This search concerned the pressure needed for AlF3 (R-3c) to reach a band gap of 8.3 eV, within 0.1 eV. The band gap was calculated with rev-vdW-DF2, using VASP. Before these calculations, the structures had been relaxed using PBEsol. Runs could be performed only at 0, 2.5, 5 and 10 GPa.

A first run was made at 0 GPa and gave 7.8 eV. Since the first run was at the limit of the range and gave too low a value, every remaining candidate lay on one side of it. The following run used 2.5 GPa and returned 8.1 eV. A straight line through the last two runs reached the target at about 4.2 GPa. The nearest available setting was 5 GPa, which gave 8.3 eV. Since this fell within the tolerance, the search stopped after three runs.